# A survey of point defects in crystals that contain tungsten in search of a wanted maximum gap near the Fermi level

To find a crystal among 12 point defects in crystals that contain tungsten whose maximum gap near the Fermi level is 1.4 eV, within 0.1 eV, we run GFN1-xTB calculations in tblite for one candidate at a time. For each candidate the distance to the site's neighbours is already known from earlier calculations. These values are collected below.

```
candidate  crystal structure                            defect  mean distance to neighbours (Å)
W2Mo2SeS7               P3m1        Te-doped, cell of 48 atoms                             2.71
WMo2Se3S3                 Cm                           16.7% P                             2.47
W3SeS5                    Cm        Mo-doped, cell of 27 atoms                             2.46
WMoS4                    R3m         V-doped, cell of 24 atoms                             2.36
WS2                      R3m                          4.17% Sb                             2.75
W3MoSe3S5                 Cm        As-doped, cell of 24 atoms                             2.54
W4SeS7                  P3m1         P-doped, cell of 48 atoms                             2.46
WMo3S8                    Cm        Ta-doped, cell of 48 atoms                             2.44
W3MoSe7S                P3m1        Ta-doped, cell of 36 atoms                             2.54
W3MoS8                  Pmm2         N-doped, cell of 24 atoms                             2.00
WMoSe4                 P-6m2        Cr-doped, cell of 24 atoms                             2.44
WSeS                       –  P-doped, sheet, cell of 36 atoms                             2.45
```

Earlier results help here. Among point defects in crystals that contain tungsten, those whose distance to the site's neighbours is larger mostly have a maximum gap near the Fermi level that is larger, and this guides the choice.

Starting with Ta-doped WMo3S8, we obtain 0.9 eV. This is too low, so we turn to a crystal with a larger distance to the site's neighbours: As-doped W3MoSe3S5, with 2.54 Å. It gives 0.9 eV. That falls short, so a crystal with a larger distance to the site's neighbours is next. For WS2 with 4.17% Sb, with a distance to the site's neighbours of 2.75 Å, we find 1.4 eV. This is the crystal that was sought, so the search ends here.